# Setting the share of Se replaced by Te so that Sb8Se5S7 (Pm) has the required mean nearest-neighbour distance

The mean nearest-neighbour distance of Sb8Se5S7 (Pm) is to be brought to 2.6183 Å, within 0.0030 Å, by choosing the share of Se replaced by Te. Each run is a PBE+D3(BJ) calculation in VASP 6.6.1. The available settings are 0, 20, 60, 80 and 100 %. Runs cannot be performed anywhere else.

Run 1 at 100 %: 2.6494 Å. The first run, at the outermost setting, gave a value that is too high. With that, the search can only move in one direction. Next comes 60 %, with a result of 2.6199 Å. That is close enough to the target, so we stop here.